I looked for the biaxial strain in the (001) plane at which the volume per atom of ScRu (CsCl type) hits 15.310 Å³ (tolerance 0.020 Å³), using LDA in VASP 6.6.1. Runs are only available at -1, -0.5, 0, +0.5 and +1 %.

At +0.5 % the result is 15.559 Å³. So far the result is too high. Because stretching a crystal usually gives it more volume, the setting moves to -0.5 %, which gives 15.383 Å³.

A linear estimate from the last two runs points to about -0.91 %, so I ran the nearest setting, -1 %: 15.297 Å³. That meets the target of 15.310 Å³ within the tolerance, so no further runs are needed.